Target: a basal-plane product of resistivity and mean free path of 6.850 ×10⁻¹⁶ Ω m² for CuPt (R-3m), to within 0.006 ×10⁻¹⁶ Ω m², by varying the biaxial strain in the (0001) plane. Calculations were done with PBEsol in the unnamed plane-wave code. We can carry out calculations at 0, +1, +2 and +3 %, and at no other settings.

A first calculation at 0 % yields 6.765 ×10⁻¹⁶ Ω m². Starting from an extreme setting gave a value below the target. That leaves only the settings on one side, and +1 % comes next, at 6.820 ×10⁻¹⁶ Ω m². Drawing a straight line through the last two results suggests about +1.5 %. The nearest setting we can use is +2 %, giving 6.852 ×10⁻¹⁶ Ω m². That falls within the tolerance, which ends the search after three runs.